To find the strain along [110] under uniaxial stress at which the transverse strain of SrHfO3 (cubic perovskite) comes to −0.24 % (within 0.04 %), I ran SevenNet-0 calculations in SevenNet 0.13.0. Settings other than -1.6, -0.8, +0.8 and +1.6 % could not be run, so only those values are covered.

At −0.8 %, the first calculation comes out at 0.22 %.

So far the result is too high, and a crystal that is stretched in one direction usually shrinks across it. That points to +0.8 %, and running it gave −0.22 %.

With that, the target is met within tolerance and no further runs are needed.